**Search for a target ionisation energy among films with (110) faces**

Calculations with PBE in CP2K were used to find which of 12 films with (110) faces has an ionisation energy of 5.779 eV, within 0.100 eV. We calculated one candidate at a time.

The table below lists the band gap of each candidate, taken from earlier calculations.

| candidate | crystal structure | film | band gap (eV) |
|---|---|---|---|
| ZnGeP2(110) | I-42d | 5.8 Å | 0.4 |
| InP(110) | zinc blende | 10.5 Å | 1.1 |
| GaCuS2(110) | I-42d | 3.8 Å | 2.0 |
| Y2Si2O7(110) | C2/m | 16.1 Å | 4.3 |
| HfO2(110) | P4_2/mnm | 10.4 Å | 2.9 |
| TaAlO4(110) | I4_1md | 9.2 Å | 3.1 |
| CdSe(110) | zinc blende | 11.0 Å | 1.2 |
| Na2BrF(110) | P4/mmm | 14.0 Å | 4.3 |
| In2SbP(110) | – | 8 Å, Sb at the surface | 0.5 |
| CaO(110) | rock salt | 13.7 Å | 2.3 |
| YPbPSe(110) | P4/mmm | 8.9 Å | 0.2 |
| SiC(110) | zinc blende | 6.2 Å, H-capped | 2.7 |

In earlier results for films with (110) faces, crystals whose band gap is larger mostly have a higher ionisation energy. We rely on this trend when selecting candidates.

We started with InP(110), which gave 5.260 eV. Since the value was below the target, we chose a crystal with a larger band gap. The choice was GaCuS2(110), at 2.0 eV, which gave 5.775 eV. It is therefore the crystal that was looked for. The search required two runs.